Calculations with r2SCAN in the unnamed code were used to determine the pressure at which the lattice parameter a of ZnCu (CsCl type) reaches 2.89 Å, within 0.01 Å. No settings other than 0, 4, 8 and 12 GPa were considered in the calculations.

The search is started at 0 GPa, where 2.92 Å is obtained. The next run used 8 GPa, which gave 2.87 Å. This setting was chosen on the side indicated by physics, since pressure usually shortens the lattice parameters and the preceding value was too high. A straight line through the last two runs reaches the target at about 4.8 GPa. The nearest available setting is 4 GPa, which gives 2.89 Å. The target 2.89 Å is thereby reached within the tolerance, and no further runs were made.